### Worked example: a target effective hole mass among crystals that contain barium

Exercise: which of 13 crystals that contain barium has an effective hole mass of 0.99 mₑ, within 0.04 mₑ? The effective hole mass is calculated with r2SCAN in GPAW, one candidate at a time.

Below, band gap for each candidate, taken from earlier calculations.

| candidate | structure | band gap (eV) |
|---|---|---|
| BaLaTiAlO6 | F-43m | 3.3 |
| BaTi3Pb2O9 | Cmmm | 2.0 |
| Ba2ZnTeO6 | Fm-3m | 1.6 |
| Ba2ZrSnO6 | Fm-3m | 4.7 |
| BaTiTe3 | P3m1 | 0.4 |
| BaHfAl2O6 | I-42m | 3.9 |
| BaGe2O5 | P-1 | 2.9 |
| BaBe2As2 | I4/mmm | 0.4 |
| Ba2BiSbO6 | Fm-3m | 2.2 |
| Ba4Hf5PbO15 | P4/mmm | 4.0 |
| Ba2ZrSnO6 | P4/mmm | 3.0 |
| BaSr2Ti3O9 | P-3m1 | 2.2 |
| BaTiS3 | P3m1 | 0.9 |

Use the trend found earlier for crystals that contain barium: a larger band gap mostly means a larger effective hole mass. Candidate 1 is BaGe2O5, which gives 2.53 mₑ. This is too high, so a crystal with a smaller band gap comes next: BaTiTe3, with a band gap of 0.4 eV. It gives 0.80 mₑ. The last two results, on a straight line, meet the target at a band gap of about 0.7 eV. Nearest among those left: BaTiS3, 0.9 eV, giving 0.96 mₑ. The search ends here: this crystal is the one sought, after three runs.